We searched 13 crystals that contain zirconium for a band gap of 2.022 eV within 0.080 eV, running HSE06+D3 in VASP on one candidate at a time.

Values of volume per atom for all candidates were already available from earlier calculations:

<table>
<tr><th>candidate</th><th>volume per atom (Å³)</th></tr>
<tr><td>ZrHf4S10 (C2/m)</td><td>22.845</td></tr>
<tr><td>ZrS3 (P2_1/m)</td><td>21.099</td></tr>
<tr><td>ZrSe2 (R-3m)</td><td>26.710</td></tr>
<tr><td>Zr3HfSe12 (Cm)</td><td>24.095</td></tr>
<tr><td>ZrCu2Cl6 (R-3)</td><td>24.415</td></tr>
<tr><td>ZrSn3Se8 (P2/m)</td><td>26.632</td></tr>
<tr><td>Zr3SeS5 (R3)</td><td>23.709</td></tr>
<tr><td>ZrHfSe6 (P-1)</td><td>23.974</td></tr>
<tr><td>Zr2PtS6 (P-31m)</td><td>22.215</td></tr>
<tr><td>ZrSe3 (P2_1/m)</td><td>24.217</td></tr>
<tr><td>ZrTiS6 (Pm)</td><td>19.829</td></tr>
<tr><td>ZrMo2O8 (P-3m1)</td><td>16.413</td></tr>
<tr><td>ZrSeS (P1)</td><td>24.669</td></tr>
</table>

The choice was guided by earlier results for crystals that contain zirconium: a larger volume per atom mostly went with a smaller band gap. We started with Zr3HfSe12, which gave 1.158 eV. Since the result was too low, we chose Zr2PtS6, with a smaller volume per atom of 22.215 Å³. It gave 2.072 eV. This crystal was the one sought, which ended the search.